Finding the wanted refractive index among crystals with the rock-salt structure

Using PBE+D3 in Quantum ESPRESSO, we calculate the refractive index of 12 crystals with the rock-salt structure one at a time until one lies within 0.03 of 2.62.

Previous calculations provide the band gap of each candidate. The table lists them.

```
candidate  band gap (eV)
LiBr                5.09
LiCl                6.48
KH                  3.44
LiI                 4.36
NaCl                5.07
NaH                 3.85
SrSe                2.19
CaSe                2.02
CaTe                1.44
MgS                 2.80
CaS                 2.33
LiF                 9.35
```

The search is guided by earlier results for crystals with the rock-salt structure: where the band gap is larger, the refractive index is mostly lower.

The first candidate is CaSe. Its refractive index comes out as 2.39. The result falls short of the target. We pick a crystal with a smaller band gap, CaTe at 1.44 eV, and obtain 2.60. This crystal meets the target of 2.62, and the search stops here.